### How we set the phonon-limited electron mobility at 300 K in the strained plane of InP (zinc blende) by changing the biaxial strain in the (110) plane

The question was at which biaxial strain in the (110) plane the phonon-limited electron mobility at 300 K in the strained plane of InP (zinc blende) would reach 3937 cm²/(V s), within 30 cm²/(V s), and we answered it with PBEsol calculations in Quantum ESPRESSO. The mobility also draws on other calculations: HSE06 bands from VASP, and GGA electron–phonon couplings from Quantum ESPRESSO. Only the settings -2, -1, 0, +1 and +2 % are admissible for the calculations.

We started at -2 % and got 3398 cm²/(V s). That first run, at the outermost setting, gave a value that was too low. Nothing lay past it, so we went the other way to -1 %, and the result was 3607 cm²/(V s). From the last two runs, a linear estimate gave about +0.6 %. We could not run exactly there, so we took +1 % and got 3951 cm²/(V s). This was close enough to 3937 cm²/(V s), so no further runs were needed.